The question here is which share of Cs replaced by Rb gives CsH (rock salt) a transverse speed of sound of 1.447 km/s, within 0.020 km/s. I calculated it with PBEsol in VASP. Runs are possible at 0, 25, 50, 75 and 100 % and at no other settings.

I started at 75 %, which gives 1.695 km/s.

Too high so far. With only one point the direction is unclear, so the second run is at 50 %, giving 1.595 km/s.

I kept going the same way, to 25 %, and got 1.509 km/s.

From a linear estimate over the last two runs, the target should be near 7 %. The nearest setting I can use is 0 %: 1.441 km/s.

That is within the tolerance, so the search ends here.